Among 17 films with (11-20) faces, we want one whose surface energy comes to 0.87 J/m², within 0.05 J/m². The calculations use PBEsol in VASP 6.6.1, one candidate at a time.

Earlier calculations give us the mean nearest-neighbour distance of every candidate, listed here:

| candidate | crystal structure | film | mean nearest-neighbour distance (Å) |
|---|---|---|---|
| Ga3Sb2As(11-20) | P3m1 | 4.2 Å | 2.508 |
| Ba2PCl(11-20) | R-3m | 4.6 Å | 2.946 |
| Sc2CS(11-20) | P3m1 | 5.6 Å | 2.149 |
| B5SbAs4(11-20) | R3m | 5.2 Å | 2.059 |
| LuMg(11-20) | WC type | 4.9 Å | 3.202 |
| NaYbS2(11-20) | R-3m | 7.7 Å | 2.610 |
| AlGaAsP(11-20) | P3m1 | 3.9 Å | 2.335 |
| Ga2AsP(11-20) | R3m | 11.8 Å | 2.365 |
| AlGa2SbAs2(11-20) | P3m1 | 6.2 Å | 2.488 |
| CoCu(11-20) | R-3m | 8.6 Å | 2.379 |
| Fe2Ni2AsP(11-20) | R-3m | 3.7 Å | 2.213 |
| CdSnTeSe(11-20) | R3m | 4.3 Å | 2.668 |
| CdTe(11-20) | wurtzite | 13.8 Å | 2.777 |
| Al3In2SbAs4(11-20) | R3m | 6.3 Å | 2.505 |
| Zn5TeSe2S2(11-20) | R3m | 4.0 Å | 2.324 |
| MgZnCd2O4(11-20) | P3m1 | 8.5 Å | 2.014 |
| LiGaO2(11-20) | R-3m | 5.8 Å | 1.913 |

Here is a helpful pattern from earlier results: among films with (11-20) faces, the surface energy mostly falls as the mean nearest-neighbour distance rises. So we let the mean nearest-neighbour distance guide our choice. We start with CdTe(11-20). Its surface energy comes out as 0.24 J/m². Too low. So we look for a smaller mean nearest-neighbour distance and choose CoCu(11-20), at 2.379 Å. Its result is 2.32 J/m². A linear estimate based on the last two results points to a mean nearest-neighbour distance of about 2.656 Å. We pick CdSnTeSe(11-20), whose mean nearest-neighbour distance of 2.668 Å is nearest among the remaining crystals, and get 0.20 J/m². A straight line through the last two results puts the target at a mean nearest-neighbour distance of about 2.577 Å. Of the crystals left, NaYbS2(11-20) comes nearest, with 2.610 Å, and it gives 0.89 J/m². This crystal meets the target of 0.87 J/m², so no more candidates need to be checked. In total the search took four runs.